## A chosen formation energy sought among crystals of space group I-4m2 that contain phosphorus

Calculations with r2SCAN in GPAW, one candidate at a time, look for a formation energy of -0.58 eV/atom within 0.01 eV/atom among 11 crystals of space group I-4m2 that contain phosphorus.

Known volumes per atom of the candidates, taken from earlier calculations, are listed below.

| candidate | volume per atom (Å³) |
|---|---|
| Al2InP2N | 17.85 |
| Ga2InAsP2 | 22.98 |
| In3As2P | 27.49 |
| Ga3BiP2 | 23.82 |
| AlGa2SbP2 | 23.05 |
| AlGa2P2N | 17.21 |
| AlGa2AsP2 | 21.32 |
| Al3As2P | 22.12 |
| Ga3As2P | 22.08 |
| In3SbP2 | 28.51 |
| Al2InAsP2 | 22.96 |

Earlier results for crystals of space group I-4m2 that contain phosphorus show that a larger volume per atom mostly goes with a higher formation energy. This guides the choice of candidates.

1. First candidate: AlGa2SbP2, -0.44 eV/atom.
2. The result is too high, which points to a smaller volume per atom. The next candidate is therefore Al2InP2N, with a volume per atom of 17.85 Å³, and it gives -0.59 eV/atom.

Close enough to -0.58 eV/atom, so this is the crystal sought.